# Picking a crystal with a set volume per atom from crystals of space group C2/m

Among 8 crystals of space group C2/m, which one reaches a volume per atom of 13.0 Å³, within 0.2 Å³? Candidates are calculated one by one with PBE in VASP.

Already known for every crystal is the mean atomic mass, given in the table below.

| candidate | mean atomic mass (u) |
|---|---|
| CrMoB8 | 23.44 |
| TmScNiSi2 | 65.75 |
| FeCo2Pt3 | 126.49 |
| Ho8FeRh4B12 | 76.67 |
| Ti4CrC5 | 30.35 |
| ZrHf3N4 | 85.34 |
| HfRuPb2O6 | 79.00 |
| ZrTi3S2O6 | 32.91 |

Among crystals of space group C2/m, a higher mean atomic mass mostly goes with a larger volume per atom, at least in earlier results. That is a useful guide here. Starting with TmScNiSi2, the result is 17.2 Å³. That is too high, so a crystal with a lower mean atomic mass comes next: CrMoB8, whose mean atomic mass is 23.44 u. It gives 8.0 Å³. To bring the value up, ZrTi3S2O6 is next, as its mean atomic mass is higher (32.91 u). The result is 13.1 Å³. Close enough: this is the crystal that was wanted.